**Selecting a crystal with a set density from crystals that contain sodium**

The search covers 8 crystals that contain sodium and looks for a density of 4.075 g/cm³ within 0.070 g/cm³. Each candidate is calculated in turn with PBEsol+D3(BJ) in VASP 6.6.1. Each candidate is listed with its known mean atomic mass:

| candidate | structure | mean atomic mass (u) |
|---|---|---|
| Na3In | Fm-3m | 46 |
| NaCl3 | Pm-3n | 32 |
| NaI | rock salt | 75 |
| Na2S | antifluorite | 26 |
| NaCl | rock salt | 29 |
| Na3Bi | P6_3/mmc | 69 |
| NaHF2 | R-3m | 15 |
| NaCl | CsCl type | 29 |

In earlier results on crystals that contain sodium, mean atomic masses and densities mostly rise together, a higher mean atomic mass going with a higher density. The search relies on this.

Na3In comes first and gives 2.875 g/cm³. Next, with a higher mean atomic mass: NaI (75 u), giving 4.064 g/cm³. This crystal is the match, found after two runs.